Which of 13 crystals of space group I4/mmm reaches a minimum direct gap of 1.8 eV, within 0.1 eV, is settled by calculation. With LAK in VASP 6.6.1, the candidates are treated one at a time. Before these calculations were made, the structures were relaxed with r2SCAN, a different method. Before any calculation, we have the mean atomic mass of each candidate, as listed below.

```
candidate	mean atomic mass (u)
NaAgO	48.95
MgC2	16.11
Ba3In2O6	67.06
Cs2GeSnBr2Cl4	75.88
Hf2Pb3O7	90.88
CaC2	21.37
InO	65.41
SnPb4Se2S3	120.16
Nb2O5	37.97
SrC2	37.21
BaC2	53.78
Ba3PdO4	72.80
Zr2Pb3O7	76.34
```

Earlier results for crystals of space group I4/mmm show that those with a higher mean atomic mass mostly have a smaller minimum direct gap. This guides the choice of the next candidate.

1. The search starts with Cs2GeSnBr2Cl4. Its minimum direct gap is 0.9 eV.
2. The value falls short, so we pick NaAgO, whose mean atomic mass is lower at 48.95 u. It yields 1.8 eV.

With this, the crystal that matches the target of 1.8 eV has been found.